# Matching a target maximum atomic spin moment among crystals that contain manganese

Which of 13 crystals that contain manganese has a maximum atomic spin moment of 3.83 μB, within 0.05 μB? The maximum atomic spin moment is calculated with r2SCAN in GPAW, one candidate at a time. From previous calculations, the density of states near the Fermi level of every candidate is known. The table lists them.

| candidate | structure | DOS within 0.2 eV of the Fermi level (states/eV per atom) |
|---|---|---|
| MnCo3 | P-6m2 | 0.863 |
| Mn2Cd2Te3Se | P3m1 | 0.056 |
| MnRu | CsCl type | 0.507 |
| MnGaNi2 | Heusler | 0.703 |
| Mn2Ni5Pt | P4/mmm | 0.480 |
| MnInCo2 | Heusler | 1.019 |
| SrMnCuAs2 | I-4m2 | 0.228 |
| MnRu | Imma | 0.732 |
| MnPtSb | P4_2/mmc | 0.395 |
| MnAl2 | P4/mmm | 0.418 |
| MnInCu2 | Heusler | 0.325 |
| MnGaCo2 | Heusler | 0.666 |
| MnFeBi2O6 | R-3 | 0.219 |

Among crystals that contain manganese, a higher density of states near the Fermi level has mostly gone with a smaller maximum atomic spin moment in earlier results. That is used here to pick candidates.

First up is MnGaNi2, which gives 3.63 μB. That is too low, so a crystal with a lower density of states near the Fermi level is next: MnRu (CsCl type), whose density of states near the Fermi level is 0.507 states/eV per atom. It gives 3.38 μB. The value for MnRu (CsCl type) drifted away from the target despite its density of states near the Fermi level. So density of states near the Fermi level is not all that matters, and the search carries on. Since the value falls short, we turn to MnInCu2, with a lower density of states near the Fermi level of 0.325 states/eV per atom. The result is 3.88 μB. This crystal fits the target, and the search ends here.